Exercise: at which pressure does the band gap of MgZnSnO4 (Imma) reach 1.460 eV, within 0.007 eV? We answer this with LDA calculations in FLEUR. Before the calculations, each structure was relaxed using PBEsol. Consider only 0, 1.5, 3 and 6 GPa, since runs at any other setting are not possible here.

The first run, at 3 GPa, gives 1.528 eV. The result exceeds the target. With only one run the direction is unknown, so we calculate at 1.5 GPa as well and obtain 1.493 eV. Drawing a straight line through the last two results puts the target near 0.1 GPa. The closest setting available is 0 GPa. It gives 1.458 eV. The tolerance is satisfied, and the search is complete.

All runs are tabulated below in the order performed.

\begin{tabular}{lr}
\hline
pressure (GPa) & band gap (eV) \\
\hline
3 & 1.528 \\
1.5 & 1.493 \\
0 & 1.458 \\
\hline
\end{tabular}